### Band gap of crystals with the zinc-blende structure: search for a target value

Calculations with LDA in FLEUR MaX-R8.1 were made, one candidate at a time, to find which of 9 crystals with the zinc-blende structure had a band gap of 1.32 eV within 0.09 eV. The crystal structures had been relaxed with r2SCAN beforehand.

The mean atomic mass of each candidate was already known and is listed below.

```
candidate,mean atomic mass (u)
HgTe,164
CdSe,96
AlAs,51
AlSb,74
MgSe,52
MgTe,76
YSe,84
CdTe,120
ZnTe,96
```

Previous results for crystals with the zinc-blende structure indicated that the band gap mostly fell as the mean atomic mass rose, those with a higher mean atomic mass having a smaller band gap. The search followed this. The first candidate was CdTe, with a band gap of 0.40 eV. This was too low, so a crystal with a lower mean atomic mass came next: YSe, whose mean atomic mass was 84 u. It gave 0.00 eV. With YSe, the result moved away from the target despite its mean atomic mass. The rule of thumb did not hold here, and the search went on. Since the value fell short of the target, AlAs, with its lower mean atomic mass of 51 u, was taken next, giving 1.36 eV. This one fell within the tolerance and was taken as the result of the search for 1.32 eV.